Among 13 crystals of space group P1, a crystal with a band gap of 2.3 eV, within 0.1 eV, was sought. Candidates were calculated one after another with PBEsol in VASP 6.6.1.

The table below lists the formation energy of the candidates, as obtained in earlier calculations.

```json
[
  {"candidate": "Ga4Te5Se", "formation energy (eV/atom)": -0.314},
  {"candidate": "Pt3Te2Se2S2", "formation energy (eV/atom)": -0.387},
  {"candidate": "Ga5InAs5P", "formation energy (eV/atom)": -0.292},
  {"candidate": "Zr2Hf2TeSe3S4", "formation energy (eV/atom)": -1.001},
  {"candidate": "Al3Ga2InAs2P4", "formation energy (eV/atom)": -0.411},
  {"candidate": "SrCa3In2Pd4", "formation energy (eV/atom)": -0.685},
  {"candidate": "Zn2Cd3HgTe6", "formation energy (eV/atom)": -0.341},
  {"candidate": "MgHgSi2S5O", "formation energy (eV/atom)": -0.824},
  {"candidate": "Li4GeSn3N4O4", "formation energy (eV/atom)": -1.073},
  {"candidate": "AlIn5WO12", "formation energy (eV/atom)": -1.940},
  {"candidate": "Mg2Ag4Ge2Te7S", "formation energy (eV/atom)": -0.240},
  {"candidate": "TiGe3N4O2", "formation energy (eV/atom)": -0.953},
  {"candidate": "PdPt7Si7Ge", "formation energy (eV/atom)": -0.696}
]
```

In selecting candidates, I relied on the trend found earlier for crystals of space group P1: those with a higher formation energy mostly showed a smaller band gap.

The search began with Zr2Hf2TeSe3S4, which gave 1.3 eV.

This was too low, so a crystal with a lower formation energy was tried next: Li4GeSn3N4O4, with a formation energy of -1.073 eV/atom. It gave 1.8 eV.

Since the result was too low, the next candidate was chosen with a lower formation energy. This was AlIn5WO12 (-1.940 eV/atom), which gave 2.3 eV.

This crystal therefore matched the target of 2.3 eV, and the search was complete after three runs.